This search concerns MgI2 (CdI2 type): which biaxial strain in the (0001) plane gives a volume per atom of 35.31 Å³, within 0.07 Å³? Each run is an rVV10 calculation in the unnamed code. We can only run the calculations at -1.6, -0.8, 0, +0.8 and +1.6 %.

Run one is at 0 %. It gives 34.61 Å³. The current value is too low. From physics, stretching a crystal usually gives it more volume. That points us to +0.8 %, and the run gives 34.97 Å³. A straight line through the last two runs reaches the target at about +1.56 %. The nearest available setting is +1.6 %, which gives 35.33 Å³. This is within the tolerance, so the search ends here.